**Finding the right strain along [100] under uniaxial stress for the minimum direct gap of MoO3 (P2_1/m)**

You wanted to know what strain along [100] under uniaxial stress brings the minimum direct gap of MoO3 (P2_1/m) to 2.889 eV, give or take 0.050 eV. I ran r2SCAN calculations in VASP to find out. The structures had already been relaxed with r2SCAN+rVV10 before any of these calculations. We can run at -3, -1.5, 0, +1.5 and +3 %, but not at anything in between or beyond those.

The first run, at 0 %, gave 3.139 eV. That is above the target. To see which way the value moves, a second run was needed, and at +1.5 % it gave 3.314 eV.

Going by a straight line through the two most recent runs, the target should lie near -2.1 %. I used the nearest available setting, -1.5 %, which gave 2.858 eV. That falls within the tolerance, so no further runs were needed.